Which of the 10 crystals of space group P-3m1 reaches a band gap of 0.58 eV, within 0.10 eV? To answer this, PBEsol calculations in CP2K are run for one candidate at a time. Earlier calculations give the formation energy of each candidate, as listed below.

| candidate | formation energy (eV/atom) |
|---|---|
| Cs5RbCl6 | -2.0395 |
| Lu2MgC2 | -0.0431 |
| SnPb2S3 | -0.5813 |
| RbAgBr2 | -1.0815 |
| ScInN2 | -0.9915 |
| TiMoN2 | -1.2466 |
| Ag3Bi2 | 0.1165 |
| ScIn2BiO6 | -1.8365 |
| Bi2SbS3 | -0.1339 |
| Ca2GeO4 | -2.4158 |

Among crystals of space group P-3m1, a higher formation energy has mostly gone with a smaller band gap in earlier results. The choice of candidates follows this trend. A first calculation, for SnPb2S3, yields a band gap of 0.00 eV. This is too low, so a crystal with a lower formation energy is next: ScInN2, with -0.9915 eV/atom. It gives 0.61 eV. With 0.61 eV, ScInN2 meets the target of 0.58 eV, after two runs.